Among 12 crystals of space group Im-3, one with a volume per atom of 33.4 Å³ within 0.2 Å³ is sought. PBE+U calculations in VASP 6.6.1, one candidate at a time. The candidates with their known mean atomic mass:

```
candidate    mean atomic mass (u)
NaMn3Cr4O12                  29.4
SrMn7O12                     33.2
Mn7CdO12                     34.4
CaMn4Zn3O12                  32.4
Eu12Zn6Ge                   120.4
Mn4Ni3AuO12                  39.2
EuOs4P12                     75.6
YFe4Co3O12                   34.1
NaCr4Co3O12                  30.0
BaV4Ag3O12                   42.8
SrTi4Fe3O12                  31.9
CaCr7O12                     29.8
```

Previous results for crystals of space group Im-3 mostly pair a higher mean atomic mass with a larger volume per atom, and candidates are chosen accordingly. For SrMn7O12, the first candidate, volume per atom is 10.7 Å³. Below the target, so a higher mean atomic mass is tried next. Eu12Zn6Ge, at 120.4 u, gives 33.4 Å³. Done after two runs: Eu12Zn6Ge reaches 33.4 Å³.